### Finding the biaxial strain in the (001) plane that gives Ba2ZrTe4 (I4/mmm) a chosen density

We want the biaxial strain in the (001) plane at which Ba2ZrTe4 (I4/mmm) has a density of 5.408 g/cm³. A deviation of up to 0.008 g/cm³ is acceptable. The calculations use PBE in CP2K. Runs are available only at -2.4, -1.6, -0.8 and 0 %.

The search starts at 0 %, which gives 5.242 g/cm³. So far the value is too low. We know that stretching a crystal usually lowers its density. The search therefore moves to -1.6 %. The result is 5.354 g/cm³. A linear estimate from the last two runs points to about -2.37 %. The closest setting we can use is -2.4 %. The result there is 5.412 g/cm³. This meets the target within the tolerance. The search took three runs.